# Biaxial strain in the (001) plane needed to reach a target band gap in Ge2SiN4 (P2_1/m)

For Ge2SiN4 (P2_1/m), the question is which biaxial strain in the (001) plane gives a band gap of 3.36 eV, within 0.01 eV. Calculations with r2SCAN, run in VASP, are used to answer it. The data set covers the settings 0, +0.5, +1 and +1.5 % and no others.

We begin at +1.5 %, where the calculation gives 3.20 eV. Run one used an extreme setting and fell short of the target. With only one direction left to try, +1 % came next and gave 3.28 eV. A straight line through the last two runs reaches the target at about +0.50 %. The nearest available setting is +0.5 %, which gives 3.36 eV. The value is within the tolerance, which completes the search after three runs.